Target: a density of states near the Fermi level of 1.82 states/eV per atom for NiRu (R-3m), within 0.02 states/eV per atom. The thickness of a film with (10-10) faces is varied, and each run is calculated with PBE in Quantum ESPRESSO. Only the settings 3.8, 4.5, 5.3 and 6 Å are accessible to the calculations.

The first run, at 3.8 Å, gives 2.14 states/eV per atom. With the value of the first run too high at the extreme setting, the search can proceed in one direction only. It continues with 5.3 Å, giving 2.00 states/eV per atom.

The step was too small. Going further, to 6 Å, gives 1.83 states/eV per atom. With the target of 1.82 states/eV per atom met within tolerance, no further run is needed. The search took three runs.